Which of 13 crystals that contain zinc has a shear modulus of 45 GPa, within 1 GPa? We calculated the shear modulus one candidate at a time with PET-MAD-S 1.6 in UPET. For each candidate the mean nearest-neighbour distance is already known from earlier calculations:

| candidate | structure | mean nearest-neighbour distance (Å) |
|---|---|---|
| Mg3Zn3Te5Se | P3m1 | 2.66 |
| Zn4TeSe2S | P3m1 | 2.44 |
| Zn6Te3Se2S | P31m | 2.46 |
| Ca4ZnBi | P4mm | 3.18 |
| Mg3ZnCd2Hg2Se8 | Cm | 2.56 |
| ZnCu2GeSe4 | Ama2 | 2.40 |
| ZnCd3SeS3 | Pm | 2.45 |
| Li2ZnSiS4 | I-4 | 2.24 |
| Ba2ZnH6 | I4/mmm | 2.15 |
| Zn3Cd5SeS7 | R3m | 2.44 |
| MgZnO2 | Pmm2 | 1.97 |
| La4ZnHgSe8 | I-4 | 2.72 |
| Zn2HgSeS2 | Imm2 | 2.40 |

Since crystals that contain zinc with a larger mean nearest-neighbour distance have mostly shown a lower shear modulus in earlier results, the candidates are chosen with this in mind.

1. The first candidate is Mg3Zn3Te5Se, whose shear modulus comes out as 18 GPa.
2. The value is below the target, and the next candidate therefore has a smaller mean nearest-neighbour distance. For MgZnO2, with 1.97 Å, the result is 45 GPa.

This is within the tolerance, so the crystal sought has been found after two runs.